Finding the share of S replaced by Se at which MgS (rock salt) reaches a set Young's modulus

The task is to find the share of S replaced by Se at which MgS (rock salt) has a Young's modulus of 115.41 GPa, to within 1.00 GPa. I use PET-OMAD-S in UPET 0.3.1 for the runs. In this workflow I am limited to the settings 0, 50, 75 and 100 %.

The run at 75 % comes first and gives 108.68 GPa.
That is too low, and one run does not tell me which way to go, so I make a second run at 50 %. It gives 114.81 GPa.
The value is within the tolerance, which completes the search in two runs.